**Choosing a crystal with a set mean nearest-neighbour distance from a group of crystals that contain scandium**

The task was to find which of 12 crystals that contain scandium had a mean nearest-neighbour distance of 2.519 Å, within 0.030 Å. The mean nearest-neighbour distance was calculated with vdW-DF-C09 in SIESTA 5.4.2 for one candidate at a time.

The following table lists the candidates with their mean atomic mass, which did not need to be calculated.

```
candidate,structure,mean atomic mass (u)
Sc3CuO,Pm-3m,42.88
YScIn2N4,P2/m,52.44
Sc2SnPbO6,P4/mmm,51.18
ScSe,rock salt,61.96
ScAgGe,P-62m,75.15
Sc2Ge2O5,P-3m1,35.02
Sc2Ge2Te4S,R3m,86.40
Cs2ScAgCl6,Fm-3m,63.13
ScGaO3,R3c,32.54
ScGe2SbSe5,P3m1,78.54
ScBN2,R3m,20.95
ScFeGe,P-62m,57.81
```

Since earlier results for crystals that contain scandium mostly paired a higher mean atomic mass with a larger mean nearest-neighbour distance, this was used to decide which candidate to try.

I started with Cs2ScAgCl6, which gave 2.713 Å. The value was too high. The next candidate therefore had a lower mean atomic mass: YScIn2N4, with 52.44 u, which gave 2.311 Å. A straight line through the last two results put the target at a mean atomic mass of about 57.97 u. Of the remaining candidates, ScFeGe came closest, with 57.81 u, and it gave 2.522 Å. This was the crystal that was being looked for, so the search ended.